A value of the biaxial strain in its plane is sought for which HfTiAs2Br2 (single layer) has a minimum direct gap of 1.52 eV, within 0.01 eV. The minimum direct gap is calculated with PBE using GPAW 26.7.0. Calculations are available only at the settings 0, +1, +2 and +4 %.

At 0 %, a value of 1.31 eV is obtained.

The first run was made at an extreme of the available settings, and the value obtained was too low. Only the settings on one side therefore remain, and +1 % is taken next. It gives 1.38 eV.

Since the target was approached but not reached, the search is continued to +4 %, where 1.52 eV is obtained.

The tolerance is met, and no further runs are needed. In all, three runs were made.